The biaxial strain in the (001) plane at which ZrHfO4 (Cmmm) reaches a chosen band gap

Using PBE0@PBE in GPAW 26.7.0, we calculate the band gap of ZrHfO4 (Cmmm) at several values of the biaxial strain in the (001) plane until it reaches 6.29 eV, within 0.02 eV. The calculations use crystal structures that had already been relaxed with another method, PBEsol. Calculations are available only at -1.5, 0, +1.5 and +3 %, so the answer has to be chosen from among these settings.

The search opens with a run at 0 %, which gives 6.40 eV. The value is above the target, but one run alone does not show the direction, so we try +1.5 % next and obtain 6.28 eV. Since this lies within the tolerance of the target value, we stop here, having made two runs in total.